Which of 13 crystals that contain magnesium reaches a density of 6.77 g/cm³, within 0.10 g/cm³? We answer by computing candidates in turn with PBEsol+D3(BJ) in SIESTA 5.4.2.

The following table gives the known mean atomic mass for all candidates.

<table>
<tr><th>candidate</th><th>structure</th><th>mean atomic mass (u)</th></tr>
<tr><td>MgGeO3</td><td>R-3c</td><td>29</td></tr>
<tr><td>MgZnIn4S8</td><td>F-43m</td><td>58</td></tr>
<tr><td>MgCdS2O8</td><td>Amm2</td><td>27</td></tr>
<tr><td>MgZnO2</td><td>R-3m</td><td>30</td></tr>
<tr><td>Na2MgS2</td><td>P-4m2</td><td>27</td></tr>
<tr><td>MgZn2O3</td><td>P-3m1</td><td>34</td></tr>
<tr><td>Mg3ZnO4</td><td>P-43m</td><td>25</td></tr>
<tr><td>MgCdH4O4</td><td>C2/m</td><td>20</td></tr>
<tr><td>MgHgS2</td><td>R3m</td><td>72</td></tr>
<tr><td>MgCO3</td><td>R-3c</td><td>17</td></tr>
<tr><td>MgHg3Se2S2</td><td>R3m</td><td>106</td></tr>
<tr><td>MgZnSe2</td><td>P6_3mc</td><td>62</td></tr>
<tr><td>CaMgS2</td><td>P4/mmm</td><td>32</td></tr>
</table>

In earlier results for crystals that contain magnesium, a higher mean atomic mass usually accompanies a higher density. Candidates are chosen with this in mind.

The first candidate is CaMgS2. Its density comes out as 2.73 g/cm³.

This falls short of the target. The next candidate has a higher mean atomic mass. We choose MgHg3Se2S2, with 106 u, which yields 6.78 g/cm³.

It matches 6.77 g/cm³ within the tolerance. The search ends after two runs.